Adjusting biaxial strain in the (0001) plane to obtain a given density for Zr2PtS6 (P-31m)

This section determines the biaxial strain in the (0001) plane at which Zr2PtS6 (P-31m) attains a density of 4.752 g/cm³, within 0.009 g/cm³, using r2SCAN+D3(BJ) calculations carried out in VASP. Calculations are available at -1, 0, +1 and +2 % and at no other settings.

Starting at 0 % gives a value of 4.813 g/cm³. It is known that stretching a crystal usually lowers its density. Given a value that is too high, the search turns to +2 %, where the result is 4.695 g/cm³. A straight line through the last two runs reaches the target at about +1.0 %. The nearest available setting is +1 %, which gives 4.753 g/cm³. Here the result agrees with the target of 4.752 g/cm³ to within the tolerance, and the search closes after three runs.